The question is which of 13 crystals of space group Pm reaches a minimum direct gap of 0.809 eV within 0.040 eV. Calculations with rev-vdW-DF2 in VASP address one candidate at a time.

Known mean atomic mass for all candidates:

| candidate | mean atomic mass (u) |
|---|---|
| CdSnO2 | 65.78 |
| Mo4Te4Se3S | 96.93 |
| Mo4Se7S | 80.72 |
| W3MoTe4Se4 | 122.81 |
| WMo3Se4S4 | 76.32 |
| Mg2ZnGe3O6 | 35.66 |
| MgGeTe3 | 95.95 |
| Cr3WO12 | 33.24 |
| Ge3PbSe3S | 86.76 |
| Ge3PbTe4 | 116.94 |
| MoTeS | 85.20 |
| Sn2Pb2Se3S | 115.10 |
| Mg2CdSn5Se8 | 86.65 |

The choice relies on earlier results for crystals of space group Pm: where the mean atomic mass is higher, the minimum direct gap is mostly smaller.

1. Starting with WMo3Se4S4, the calculation gives 1.055 eV.
2. Above target. Mo4Te4Se3S, whose mean atomic mass is higher at 96.93 u, gives 0.961 eV.
3. A candidate with a higher mean atomic mass should bring the value down. The next one is Sn2Pb2Se3S, whose mean atomic mass is 115.10 u, and it gives 0.830 eV.

This crystal satisfies the search for 0.809 eV. Total: three runs.